### Choice of biaxial strain in the (001) plane for a target band gap in SiGeO4 (P2/c)

This entry determines, by r2SCAN calculations in VASP, the biaxial strain in the (001) plane at which SiGeO4 (P2/c) attains a band gap of 3.3 eV within 0.1 eV. Before these calculations I relaxed the crystal structures with a different method, PBE. I can only run calculations at the following settings: -1, 0, +1 and +2 %.

Beginning with +1 %, I get 3.5 eV. The value is above the target. A single run does not tell me the direction, so I try 0 % next and get 3.6 eV. Since the last step led away from the target, the next run is at +2 %, on the other side. It gives 3.3 eV. This meets the target of 3.3 eV within the tolerance, so no further run is needed.

For reference, here are all the runs described so far, in the order they were made.

| strain (%) | band gap (eV) |
|---|---|
| 1 | 3.5 |
| 0 | 3.6 |
| 2 | 3.3 |